Finding the pressure that gives Cd (hcp) a chosen density

Calculations with MS2, run in VASP, can tell us at which pressure the density of Cd (hcp) comes to 9.228 g/cm³, within a tolerance of 0.020 g/cm³. It helps to keep in mind that the calculations cover just 0, 1, 2 and 3 GPa, and nothing beyond these settings.

A first calculation at 0 GPa yields 8.792 g/cm³.

The value so far is too low. Since pressure raises the density, the next setting to try is 2 GPa, on the side this points to. It gives 9.093 g/cm³.

Drawing a straight line through the two most recent results points to about 2.9 GPa. We take the closest setting, 3 GPa, and get 9.240 g/cm³.

The target of 9.228 g/cm³ has now been reached closely enough, and the search finishes after three runs.

Here are the same runs again, set out in a table in the sequence in which they were done.

| pressure (GPa) | density (g/cm³) |
|---|---|
| 0 | 8.792 |
| 2 | 9.093 |
| 3 | 9.240 |